### A crystal with a given density of states at the Fermi level among crystals of space group R3

Task: find which of 10 crystals of space group R3 has a density of states at the Fermi level of 0.36 states/eV per atom within 0.01 states/eV per atom, calculating the density of states at the Fermi level with PBE in the unnamed code for one candidate at a time.

Each candidate's volume per atom, taken from earlier calculations, is listed below.

| candidate | volume per atom (Å³) |
|---|---|
| Ni4SiGe3 | 12.84 |
| TiNbMn2O6 | 11.34 |
| Pd4SiGe3 | 15.79 |
| Pt4SiGe3 | 16.33 |
| TiTaMn2O6 | 11.46 |
| TiMn2MoO6 | 11.08 |
| Cu2GeSnO6 | 10.97 |
| YV3O6 | 11.04 |
| CdCuSn2O6 | 12.58 |
| ZnCuSn2O6 | 11.82 |

For crystals of space group R3, earlier results link a larger volume per atom mostly to a lower density of states at the Fermi level. The next candidate is picked accordingly.

The first candidate is ZnCuSn2O6, with a density of states at the Fermi level of 0.49 states/eV per atom. Too high. Next is Ni4SiGe3, whose volume per atom is larger (12.84 Å³). Result: 0.32 states/eV per atom. A linear estimate places the target near a volume per atom of 12.60 Å³. Of the remaining candidates, CdCuSn2O6 (12.58 Å³) is closest and yields 0.36 states/eV per atom. So this crystal is the one sought.